Tuning the band gap of MgCu2SiSe2S2 (Fmm2) by strain along [010] under uniaxial stress

Target: a band gap of 1.634 eV for MgCu2SiSe2S2 (Fmm2), within 0.007 eV. Variable: strain along [010] under uniaxial stress. Method: r2SCAN in the unnamed code. Only the following settings are available: 0, +1, +2 and +3 %.

The search begins at 0 %, with a result of 1.670 eV.

The first run used a setting at one end of the range. Its result was too high. Only settings on one side remain. The next run uses +1 % and gives 1.634 eV.

This lies within the tolerance. The search ends.